Finding the strain along [100] under uniaxial stress that gives SrBiIO2 (Cmcm) the volume per atom we want

Our task is to find the strain along [100] under uniaxial stress at which SrBiIO2 (Cmcm) has a volume per atom of 22.47 Å³, within 0.01 Å³. We shall do this by running PET-OMAD-S calculations in UPET. Each calculation has to use one of the settings listed here: -1.5, -1, -0.5 and 0 %.

We begin at -1.5 %, which gives 22.34 Å³. At the moment the value is too low. It helps to recall that stretching a crystal usually gives it more volume. Following this, we choose -1 %, and the result is 22.38 Å³. The last two runs define a straight line, which crosses the target near +0.13 %. The closest setting on offer is 0 %. It gives 22.47 Å³. This is near enough to 22.47 Å³, so we stop after three runs.